This entry searches for the biaxial strain in the (0001) plane at which Hf4Se7S (P3m1) has a volume per atom of 24.810 Å³, within 0.060 Å³. All runs use rev-vdW-DF2 in VASP 6.6.1. Runs are available only at -1, 0, +1 and +2 %.

Run 1 at +2 % gives 25.220 Å³. The value so far is too high. Since stretching a crystal usually gives it more volume, the next setting is 0 %. It gives 24.466 Å³. By a straight line through the last two results, the target lies near +0.9 %. So the next run is at +1 %. It gives 24.843 Å³. This is within the tolerance. The search ends.